**Transverse strain of ZrHfO4 (Pmmn) as a function of strain along [100] under uniaxial stress**

This search varies the strain along [100] under uniaxial stress for ZrHfO4 (Pmmn). The target is a transverse strain of 0.6 %, give or take 0.1 %. The calculations use PBEsol in VASP 6.6.1. We can run at -1.6, -0.8, +0.8 and +1.6 %. No other settings are possible.

The first run, at +1.6 %, gives -0.5 %.

The current value is too low. The next setting follows from physics, because a crystal that is stretched in one direction usually shrinks across it. We choose +0.8 %. It yields -0.3 %.

That step helped, but not enough. We go on to -1.6 %. There the value is 0.6 %.

This is within the tolerance of the target, 0.6 %. The search ends here, after three runs.